**Setting the maximum zone-centre vibration frequency of Si (diamond) by variation of share of Si replaced by Sn**

This entry records a search for the share of Si replaced by Sn at which Si (diamond) has a maximum zone-centre vibration frequency of 318 cm⁻¹, to within 5 cm⁻¹. All runs use PBEsol in CP2K 2026.2. It should be recorded that runs were possible at 0, 12.5, 62.5, 75 and 100 % and at no other settings.

A first calculation was made at 12.5 %. It gave 479 cm⁻¹. The value exceeds the target, and one run alone does not indicate the direction. A second run at 0 % gave 513 cm⁻¹. The last two results, joined by a straight line, indicate roughly 72 %. At 75 %, the closest setting, the result was 307 cm⁻¹. The target is enclosed by the runs at 12.5 % and 75 %. A run at 62.5 %, which lies between them, gave 319 cm⁻¹. The result agrees with the target of 318 cm⁻¹ within the tolerance, so no further runs are needed. The search took four runs. For a result of exactly 318 cm⁻¹, interpolation between the runs indicates about 63.5 %.